The aim is to find the biaxial strain in the (001) plane at which the band gap of ZnSe (zinc blende) reaches 0.963 eV, within 0.009 eV. Calculations with PBE in Quantum ESPRESSO 7.5 are used to answer this. Runs can be performed at 0, +0.8, +1.6 and +2.4 %, and at no settings in between.

At +0.8 %, the first calculation gives a value of 1.083 eV.

The value is above the target. Since one run alone does not indicate the direction, a second calculation follows at +1.6 %, yielding 1.018 eV.

A straight line through the last two runs reaches the target at about +2.28 %. The nearest available setting is +2.4 %, which gives 0.960 eV.

The value is close enough to the target, and the search ends after three runs.

For reference, the runs described so far are listed below in the order of calculation.

| strain (%) | band gap (eV) |
|---|---|
| 0.8 | 1.083 |
| 1.6 | 1.018 |
| 2.4 | 0.960 |